Maximum atomic spin moment of La2CoAuSb4 (P-4m2) as a function of biaxial strain in the (001) plane

Problem: at which biaxial strain in the (001) plane does the maximum atomic spin moment of La2CoAuSb4 (P-4m2) reach 1.18 μB, within 0.01 μB? Calculations with LDA in VASP answer this. The set of settings for which results can be obtained is limited to -1.5, -0.75, 0, +0.75 and +1.5 %.

Starting at 0 % gives 1.27 μB.

Since the value exceeds the target and one run gives no direction, the next run is at +1.5 %. The result is 1.19 μB. This meets the target 1.18 μB within the tolerance. The search ends, having taken two runs.